Searching over strain along [001] under uniaxial stress for a target volume per atom in ZnSe (zinc blende)

I looked for the strain along [001] under uniaxial stress at which ZnSe (zinc blende) has a volume per atom of 22.489 Å³, allowing 0.010 Å³ either way, and used rSCAN in GPAW for every run. The settings are limited to -2, -1, 0, +1 and +2 %, so any run has to use one of them.

My first run was at +1 %. It gave 22.671 Å³. The value so far is too high. Since stretching a crystal usually gives it more volume, I moved to -1 %, which gave 22.552 Å³. A linear estimate from the last two runs points to about -2.1 %. I used -2 %, the closest available setting, and it gave 22.494 Å³. Since this lies within the tolerance, no further runs were needed. The search took three runs in total.